## Determination of the thickness of a film with (11-20) faces at which Al2PN (P3m1) attains a target minimum direct gap

The thickness of a film with (11-20) faces at which the minimum direct gap of Al2PN (P3m1) reaches 1.1 eV, within 0.1 eV, was sought by calculations at the PBE level with GPAW 26.7.0. The calculations were based on structures relaxed in advance with PBEsol. No runs can be carried out except at 3.5, 5.2, 6.9 and 8.6 Å.

The starting point was 5.2 Å, for which 1.6 eV was found. The first value lies above the target. To establish which way to proceed, a second run was carried out at 6.9 Å. The result was 1.5 eV.

The direction of the last step was correct, but a larger change was required. At 8.6 Å, 1.1 eV was obtained. This lies within the tolerance, and the search is ended.